In this exercise, the share of Se replaced by S is varied until the mean nearest-neighbour distance of CsHgSbSe3 (Cmc2_1) equals 2.66 Å within 0.01 Å. The values are calculated with LDA using VASP 6.6.1. The admissible settings for a run are 0, 33.3, 50, 83.3 and 100 %. No other values can be treated.

We begin at 0 %, which yields 2.78 Å. The first run was made at the extreme setting, and the value obtained is too high. Only settings on one side remain, so 33.3 % is taken next. It gives 2.73 Å.

Drawing a straight line through the two most recent points, we expect the target at roughly 80 %. The closest setting we can use is 83.3 %. It gives 2.66 Å. This lies within the tolerance of the target, and the search ends here after three runs.